Goal: a longitudinal speed of sound of 7.747 km/s, within 0.100 km/s, among 9 crystals of space group P4/mmm. The longitudinal speed of sound comes from PET-OMat-S calculations in UPET, one candidate at a time.

The following table shows the mean nearest-neighbour distance of the candidates, as obtained in earlier calculations.

| candidate | mean nearest-neighbour distance (Å) |
|---|---|
| Sn2TeS | 3.079 |
| TaMoC2 | 2.212 |
| Hg4TeSe2S | 2.770 |
| Mn5Ni2Pt3 | 2.619 |
| K3VBi2O9 | 2.196 |
| Mn2NiPd | 2.578 |
| NiPd2Sn | 2.789 |
| Ca2TiNiO6 | 2.044 |
| NiIr | 2.600 |

For crystals of space group P4/mmm, earlier results suggest that a larger mean nearest-neighbour distance mostly goes with a lower longitudinal speed of sound, and the choice of candidates follows this.

1. I start with K3VBi2O9, which gives 5.419 km/s.
2. The result is below the target. I turn to a crystal with a smaller mean nearest-neighbour distance, Ca2TiNiO6 (2.044 Å), which gives 7.746 km/s.

That matches the target of 7.747 km/s, and the search stops after two runs.